# Tuning the mean nearest-neighbour distance of Co2Ni2Si3Ge (Pm) by biaxial strain in the (001) plane

The aim is to find the biaxial strain in the (001) plane that gives Co2Ni2Si3Ge (Pm) a mean nearest-neighbour distance of 2.3238 Å, to within 0.0006 Å. Runs with vdW-DF in SIESTA 5.4.2 settle the question. Runs are available only at the following settings: -1.5, -1, -0.5 and 0 %.

Starting at 0 %, the calculation gives 2.3311 Å. So far the result is too high. It is known that stretching a crystal usually moves its atoms apart, which points the search toward -0.5 %. That run gives 2.3282 Å. The direction was right, but the step was too small. At -1.5 %, further along, the result is 2.3220 Å. A straight line through the last two runs reaches the target at about -1.21 %. The nearest available setting is -1 %, which gives 2.3252 Å. No setting meets the tolerance. The target of 2.3238 Å lies between the results for -1.5 % and -1 %, but neither is close enough. The closest is -1 %, with 2.3252 Å. A straight line between the two results reaches 2.3238 Å at about -1.22 %.